**The density of TiAlCoCu (P4mm) as a function of biaxial strain in the (001) plane**

At which biaxial strain in the (001) plane does TiAlCoCu (P4mm) reach a density of 6.41 g/cm³, within 0.01 g/cm³? We answer this with PBEsol calculations in GPAW. We can run at -0.8, 0, +0.8 and +1.6 % only.

Starting at 0 %, the calculation yields 6.45 g/cm³. So far the result is too high. Given that stretching a crystal usually lowers its density, +0.8 % is the natural next step, and it gives 6.41 g/cm³. That is close enough to the target of 6.41 g/cm³, and the search stops here.